**The formation energy of crystals of space group P2_1/m and the choice of a crystal**

Which of 11 crystals of space group P2_1/m reaches a formation energy of -2.506 eV/atom, within 0.080 eV/atom, is settled by calculation. With PBEsol in VASP, the candidates are treated one at a time. Previous calculations provide the mean nearest-neighbour distance for all candidates. They are shown in the table that follows.

| candidate | mean nearest-neighbour distance (Å) |
|---|---|
| NbVO4 | 1.8588 |
| MgSnO2 | 2.0347 |
| HfTaNbN3 | 2.1725 |
| Ti2CoPtSi2 | 2.3851 |
| HfGe2N4 | 1.8749 |
| Na2SnAsCO7 | 1.7078 |
| Co2NiIr | 2.4557 |
| Ir2SiGe | 2.4324 |
| ZrNb | 2.8212 |
| TiNi | 2.5092 |
| FeCo2Pd | 2.4573 |

Within crystals of space group P2_1/m, earlier results show a larger mean nearest-neighbour distance mostly paired with a higher formation energy, and this is what guides the choice here. First we calculate MgSnO2, which gives -1.890 eV/atom. The result lies above the target. We therefore turn to a crystal with a smaller mean nearest-neighbour distance, namely NbVO4 (1.8588 Å), and obtain -2.492 eV/atom. The result meets the target of -2.506 eV/atom within the tolerance, and this crystal is the one sought.